The question here is at which biaxial strain in the (001) plane the density of TaNbO5 (Pm) reaches 5.97 g/cm³, within 0.01 g/cm³. We answer it with PBEsol calculations in VASP 6.6.1. Runs can only be done at the following settings: 0, +0.8, +1.6 and +2.4 %.

Starting at +2.4 %, we get 5.90 g/cm³.
Running +1.6 % next gives 5.97 g/cm³. The choice of side comes from the fact that stretching a crystal usually lowers its density, and the value before it was too low.
This is close enough to the target of 5.97 g/cm³, which ends the search after two runs.